Finding the pressure that gives ZrSnSeS3 (P3m1) a chosen band gap

The pressure is adjusted until the band gap of ZrSnSeS3 (P3m1) lies within 0.020 eV of 0.212 eV. Each run uses LDA as implemented in SIESTA 5.4.2. Each calculation must use one of the settings 0, 1.5, 3 and 6 GPa. Settings outside this list are not available.

Starting at 1.5 GPa, the calculation returns 0.297 eV. The value exceeds the target. A second setting, 0 GPa, is tried to see how the result responds. It gives 0.353 eV.

The last two runs suggest, by a linear estimate, a setting of about 3.8 GPa. The closest available one is 3 GPa. It gives 0.212 eV. The result meets the target of 0.212 eV within the tolerance. No further run is needed, and the search ends after three runs.